## Screening crystals that contain lithium for a chosen band gap

The task is to find which of 8 crystals that contain lithium has a band gap of 0.63 eV, within 0.04 eV. The band gap is calculated one candidate at a time with PBEsol+D3(BJ) in PySCF 2.15.1. For the crystal structures, a relaxation with another method, r2SCAN, was done first.

The table below gives the mean atomic mass of each candidate, which was known in advance.

```
candidate	mean atomic mass (u)
LiInC	45
LiZnN	29
LiZnAs	49
LiAlC	15
LiGaC	30
LiZnSb	65
LiZnP	34
LiTlC	74
```

Among crystals that contain lithium, a higher mean atomic mass has mostly gone with a smaller band gap in earlier results. I used that to guide the choice. For the first run I took LiZnP, and the result is 1.19 eV. The value is too high. Going to a higher mean atomic mass leads to LiZnSb at 65 u, which gives 0.65 eV. That is close enough to 0.63 eV, so the search stops with this crystal.